Searching crystals of space group P4/mmm that contain selenium for a given density of states near the Fermi level

The aim is to find, among 13 crystals of space group P4/mmm that contain selenium, one with a density of states near the Fermi level of 0.45 states/eV per atom, within 0.01 states/eV per atom. Candidates are calculated one by one with LDA in GPAW 26.7.0. All geometries come from an earlier relaxation with r2SCAN.

The table lists the known mean atomic mass for each candidate.

| candidate | mean atomic mass (u) |
|---|---|
| ZnPbSeS | 95.9 |
| Cd4Te3Se | 113.9 |
| ZnSnSe2 | 85.5 |
| CdSnSe2 | 97.3 |
| LaTiSeO2 | 59.5 |
| CdPbSeS | 107.7 |
| PtPbTeSe | 152.2 |
| Hg4TeSe2S | 140.0 |
| ZnPtTeSe | 116.8 |
| HgPtTeSe | 150.6 |
| CdPtTeSe | 128.5 |
| HgPbSeS | 129.7 |
| HgSnSe2 | 119.3 |

Among crystals of space group P4/mmm that contain selenium, a higher mean atomic mass has mostly gone with a higher density of states near the Fermi level in earlier results. The choice follows this trend.

1. The search starts with CdPtTeSe, which gives 0.41 states/eV per atom.
2. Too low. Next comes HgPbSeS, with a higher mean atomic mass of 129.7 u. Result: 0.25 states/eV per atom.
3. HgPbSeS breaks the rule of thumb by moving away from the target. The mean atomic mass is not the only factor. The search continues from here. Since the value is too low, PtPbTeSe is tried next for its higher mean atomic mass of 152.2 u. It gives 0.44 states/eV per atom.

This crystal meets the target of 0.45 states/eV per atom, and the search ends after three runs.